Here the question is which of 9 crystals of space group P3m1 that contain sulfur reaches a maximum zone-centre phonon frequency without LO shift of 317 cm⁻¹ within 10 cm⁻¹, answered by calculating one candidate at a time with PBE in the unnamed code. Below, the candidates are listed together with their mean atomic mass, which is known beforehand.

| candidate | mean atomic mass (u) |
|---|---|
| Hg3TeS2 | 132 |
| Mg2Zn4Se5S | 61 |
| CaTiSO2 | 30 |
| Mg2Cd4TeS5 | 66 |
| Cd3TeS2 | 88 |
| Mg3TeS2 | 44 |
| Zn3TeS2 | 65 |
| Be3HgSeS3 | 50 |
| Mg2Zn2SeS3 | 44 |

The choice of candidates was guided by earlier results for crystals of space group P3m1 that contain sulfur, in which those with a higher mean atomic mass mostly show a lower maximum zone-centre phonon frequency without LO shift.

1. The search opens with CaTiSO2, whose maximum zone-centre phonon frequency without LO shift comes out at 623 cm⁻¹.
2. As the value is above the target, Cd3TeS2 is chosen next for its higher mean atomic mass of 88 u, and it gives 273 cm⁻¹.
3. Since the value falls short, a candidate with a lower mean atomic mass comes next. That is Zn3TeS2 (65 u), which gives 314 cm⁻¹.

Hence this crystal is the one being looked for, and no further candidates need to be examined.